Adjusting pressure to reach a chosen basal-plane thermal expansion coefficient at 300 K in BP (wurtzite)

Goal for BP (wurtzite): find the pressure that gives a basal-plane thermal expansion coefficient at 300 K of 1.6 ×10⁻⁶/K, to within 0.1 ×10⁻⁶/K. Runs are done in VASP at the PBEsol level. Calculations are limited to 0, 4, 8 and 16 GPa.

Beginning with 0 GPa, the value comes out at 2.7 ×10⁻⁶/K. Too high on the first run, which already used an extreme setting. The remaining choices all lie on one side. Trying 8 GPa: 2.1 ×10⁻⁶/K. The last two runs, joined by a straight line, put the target near 14.7 GPa. Next is 16 GPa, the nearest available, with 1.6 ×10⁻⁶/K. Close enough to 1.6 ×10⁻⁶/K. Stopped after three runs.